Among 12 crystals of space group P-3m1, we look for one with a minimum direct gap of 1.91 eV, to within 0.09 eV. Calculations use rev-vdW-DF2 in CP2K, one candidate per run.

For each candidate, the formation energy from earlier calculations is listed here.

| candidate | formation energy (eV/atom) |
|---|---|
| Ca2Bi2Se5 | −1.1447 |
| SiSnC2 | 0.9034 |
| GeSiC2 | 0.5265 |
| Cs2PtF6 | −2.2538 |
| Cd2Bi2Se5 | −0.4613 |
| Rb2PtF6 | −2.2371 |
| Ge2Sb2Te5 | −0.1317 |
| Na2PtF6 | −2.0693 |
| Pt2SnS6 | −0.5206 |
| PbBi4Te7 | −0.2960 |
| PtSn2Se2S4 | −0.3759 |
| Ag2PtF6 | −1.2573 |

Earlier results for crystals of space group P-3m1 point to a trend. A higher formation energy mostly comes with a smaller minimum direct gap, so we pick candidates accordingly. The first candidate is Cd2Bi2Se5, with a minimum direct gap of 0.24 eV. Because the result is too low, Rb2PtF6 is calculated next. Its formation energy of −2.2371 eV/atom is lower, and it yields 2.56 eV. A straight line through the last two results puts the target at a formation energy of about −1.7396 eV/atom. Of the remaining candidates, Na2PtF6 comes closest, with −2.0693 eV/atom, and gives 2.36 eV. That result is too high, so a crystal with a higher formation energy comes next: Ag2PtF6, whose formation energy is −1.2573 eV/atom. It gives 1.95 eV. The value is within the tolerance, so the search ends with this crystal after four runs.